# Pressure as a means of setting the band gap of VFeP2S6 (C2)

For VFeP2S6 (C2), the question is which pressure brings the band gap to 0.96 eV, within 0.01 eV. This is answered by calculations with r2SCAN in the unnamed plane-wave code. The crystal structures had been relaxed with rVV10 before these calculations. Runs are limited to 0, 1, 2, 3 and 4 GPa, and no intermediate settings are available.

Starting at 3 GPa, we obtain 0.94 eV.

This is too low, and a single run does not show which way to go, so a second run is made at 2 GPa. It gives 0.96 eV.

The target value is thus reached within the tolerance, and the search ends at this point.